For GaIn3AsN3 (Amm2), the share of In replaced by Al is to be found at which the density equals 5.3 g/cm³ to within 0.2 g/cm³. The question is answered by calculations with PET-OMat-S, using UPET 0.3.1. No settings other than 0, 16.7, 66.7, 83.3 and 100 % were considered in the calculations.

First, a run at 16.7 % is performed, giving 5.9 g/cm³. The result lies above the target. To find the direction, a second run is performed at 0 %, which yields 6.2 g/cm³. A linear estimate through the last two results gives about 50 %. The closest available setting, 66.7 %, is used next and yields 5.0 g/cm³. Between the neighbouring settings 16.7 % and 66.7 % the result passes through the target 5.3 g/cm³, but neither setting gives a value within the tolerance. A straight line through the two results meets the target at about 50 %. The closer setting is 66.7 %, with 5.0 g/cm³.